### A search among crystals of space group R-3c for a given minimum direct gap

This search looks among 11 crystals of space group R-3c for one with a minimum direct gap of 2.639 eV, within 0.200 eV. Candidates are calculated one by one with PBEsol in Quantum ESPRESSO 7.5.

Earlier calculations report the mean nearest-neighbour distance for all candidates. The values are collected in the following table.

| candidate | mean nearest-neighbour distance (Å) |
|---|---|
| Ca4PdS6 | 2.56 |
| IrF3 | 2.01 |
| ScBO3 | 1.53 |
| CrBO3 | 1.50 |
| LiAsO3 | 1.74 |
| PtPb4O6 | 2.17 |
| Ca4PdSe6 | 2.70 |
| LaYO3 | 2.25 |
| CaCO3 | 1.50 |
| Al2S3 | 2.37 |
| Ca4PdO6 | 2.15 |

We choose candidates using a trend in earlier results for crystals of space group R-3c. In these, the minimum direct gap is mostly smaller when the mean nearest-neighbour distance is larger.

The search begins with Ca4PdSe6. Its minimum direct gap is 0.216 eV. Too low. A crystal with a smaller mean nearest-neighbour distance is next. Ca4PdO6 has 2.15 Å and gives 1.826 eV. A straight line through the last two results puts the target at a mean nearest-neighbour distance of about 1.87 Å. Of the candidates left, LiAsO3 comes nearest, with 1.74 Å. It gives 2.559 eV. The result is close enough to the target of 2.639 eV. This crystal is the answer, found after three runs.